Using VASP with PBEsol, we change the strain along [0001] under uniaxial stress for Ti2CN (R-3m) until its density lies within 0.01 g/cm³ of 5.28 g/cm³. You can run the calculation at -1.6, -0.8, 0, +0.8 and +1.6 %, but at no other setting.

We start at 0 % and obtain 5.26 g/cm³.
The current result is too low. Because stretching a crystal usually lowers its density, the step goes to −1.6 %. It gives 5.31 g/cm³.
A linear estimate based on the last two runs gives about −0.64 %. The closest setting available is −0.8 %, with 5.28 g/cm³.
The result is close enough to 5.28 g/cm³, and the search ends here.